### Target mean nearest-neighbour distance of B2AsN (P-4m2): scan over strain along [110] under uniaxial stress

We searched for the strain along [110] under uniaxial stress that brought the mean nearest-neighbour distance of B2AsN (P-4m2) to 1.8028 Å, within 0.0010 Å, using PBE calculations in CP2K. Runs were limited to -3, -1.5, 0, +1.5 and +3 %, and the answer was sought among these settings only.

The first run, at 0 %, gave 1.7887 Å. The value at that point was too low. Since stretching a crystal usually moves its atoms apart, the next run used +3 %, which gave 1.8026 Å. With 1.8026 Å at +3 %, the target of 1.8028 Å was met, after two runs.